From a set of 11 crystals of four elements, a crystal with a maximum atomic spin moment of 1.02 μB, within 0.10 μB, is to be found by successive PBEsol+U calculations with VASP. For each candidate, the volume per atom obtained in earlier calculations is summarised in the table below.

| candidate | structure | volume per atom (Å³) |
|---|---|---|
| LuTiAl2O6 | P4/mmm | 9.5 |
| MgCr4CdSe8 | F-43m | 22.3 |
| LiCrAsBr | P3m1 | 19.3 |
| MgMnTeSe | Pmm2 | 29.2 |
| SrEuMg4Sb4 | P2/m | 29.4 |
| LiCrAsI | P3m1 | 21.6 |
| LiCrAsCl | P3m1 | 17.9 |
| CaY2CrO6 | R-3 | 12.6 |
| Ba2FePbO6 | Fm-3m | 13.8 |
| CaLa2CrO6 | R-3 | 13.0 |
| HfVSn2O8 | Immm | 11.7 |

Candidates are selected on the basis that, for crystals of four elements, earlier results mostly link a larger volume per atom with a larger maximum atomic spin moment. CaLa2CrO6 is calculated first and gives 2.29 μB. A smaller volume per atom is sought next because the value is too high, and LuTiAl2O6, with a volume per atom of 9.5 Å³, gives 1.00 μB. This result is within the tolerance, so this crystal was identified as the one sought.